Here, 9 crystals that contain sodium are candidates, and the task is to find one whose band gap is 3.443 eV, within 0.100 eV. Band gap is calculated for each in turn with PBEsol+D3(BJ) in GPAW. Before these calculations, all structures were relaxed with PBEsol.

The table lists the mean atomic mass of each candidate, which is already known.

| candidate | mean atomic mass (u) |
|---|---|
| NaCdSb (Pnma) | 86 |
| Na2GeTeO6 (R3) | 34 |
| NaClO3 (P2_1/m) | 21 |
| Na2HF (P4/mmm) | 16 |
| NaHS (Pmc2_1) | 19 |
| NaNO3 (R-3c) | 17 |
| NaLiCu2Se2 (Immm) | 52 |
| Na3Sb (Pmm2) | 48 |
| NaLiTe2 (P6_3/mmc) | 71 |

Among crystals that contain sodium, a higher mean atomic mass has mostly gone with a smaller band gap in earlier results. The search uses this as a guide.

For the first candidate, NaLiCu2Se2, the result is 0.804 eV. Too low. Next comes Na2HF, whose mean atomic mass is lower at 16 u, and it gives 3.441 eV. That value lies within the tolerance, and the search among crystals ends here after two runs.